Calculations with PBE in CP2K 2026.2, made one candidate at a time, are used to find which of 12 films that contain nitrogen reaches a density of states near the Fermi level of 0.93 states/eV per atom, within 0.02 states/eV per atom.

Here are the candidates alongside their mean nearest-neighbour distance, as found in earlier calculations.

```
candidate       crystal structure                    film  mean nearest-neighbour distance (Å)
ZrTiN2(110)                P4/mmm                   6.7 Å                                2.158
WMoN(110)                  I4_1md                   6.0 Å                                2.003
Ca2N(11-20)                  R-3m                   5.4 Å                                2.266
TaNbN(100)                 P4/nmm                   7.8 Å                                2.132
HfN(001)                rock salt                   9.0 Å                                2.194
TiN(001)                rock salt                  10.5 Å                                2.082
Nb2InN3(11-20)                  –  9 Å, In at the surface                                2.149
V2N(110)                 I4_1/amd                   7.0 Å                                1.920
Zr2HfCN2(010)                Immm                   9.2 Å                                2.205
TiWN2(10-10)                P-3m1                   4.9 Å                                2.047
HfNbCN(110)                P4/mmm                   9.0 Å                                2.162
Ti2NbN3(010)                 Immm                   4.3 Å                                2.108
```

For films that contain nitrogen, past results indicate that the mean nearest-neighbour distance and the density of states near the Fermi level tend to move in opposite directions. A larger mean nearest-neighbour distance therefore points to a lower density of states near the Fermi level, which informs the next choice.

1. First up is WMoN(110): its density of states near the Fermi level comes out at 0.81 states/eV per atom.
2. The result falls short, pointing to a crystal with a smaller mean nearest-neighbour distance. We take V2N(110), at 1.920 Å, and obtain 0.93 states/eV per atom.

This crystal is the one the search set out to find.